## Dependence of the density of GaInCdSe4 (I-4) on biaxial strain in the (110) plane

The question addressed is at which biaxial strain in the (110) plane the density of GaInCdSe4 (I-4) comes to 5.44 g/cm³, within 0.02 g/cm³. It is answered with PET-OMat-S calculations in UPET 0.3.1. No settings other than -4.5, -3, -1.5 and 0 % can be used for runs.

The first run, at 0 %, gives 5.11 g/cm³.

Because stretching a crystal usually lowers its density, and the value so far is too low, the search was moved to −1.5 %. A value of 5.22 g/cm³ was found.

A straight-line estimate through the last two points gives about −4.5 %. The nearest available setting is −4.5 %, and it yields 5.44 g/cm³.

With this, 5.44 g/cm³ is reached within the tolerance, and no further setting is tried.